Using SIESTA with PBEsol, 12 crystals that contain barium are screened one at a time for a bulk modulus of 29.63 GPa, within 5.00 GPa.

Earlier calculations give the formation energy for every candidate, as listed below.

| candidate | structure | formation energy (eV/atom) |
|---|---|---|
| BaNa2IN | P4/mmm | −0.81 |
| BaCd2As2 | P-3m1 | −0.69 |
| Ba2ZrHfO6 | P4/mmm | −3.55 |
| Ba3ZrHf2O9 | P4/mmm | −3.66 |
| BaWO3 | cubic perovskite | −2.59 |
| BaNa2NCl | P4/mmm | −0.93 |
| Ba2Mg | I4/mcm | −0.03 |
| BaSrZr2O6 | Fm-3m | −3.51 |
| Ba2NaLiPd2H6 | P-3m1 | −0.56 |
| BaLiPdH3 | P6_3/mmc | −0.59 |
| Ba3SeS2 | P-6m2 | −2.24 |
| BaSb2 | P6/mmm | −0.70 |

Guided by earlier results for crystals that contain barium, where a higher formation energy mostly came with a lower bulk modulus, the search picks candidates accordingly.

A first calculation for Ba3ZrHf2O9 returns 167.19 GPa. Too high. Moving to a higher formation energy, the next candidate is BaNa2NCl (−0.93 eV/atom), which gives 32.15 GPa. Since this crystal fits, the search stops after two runs.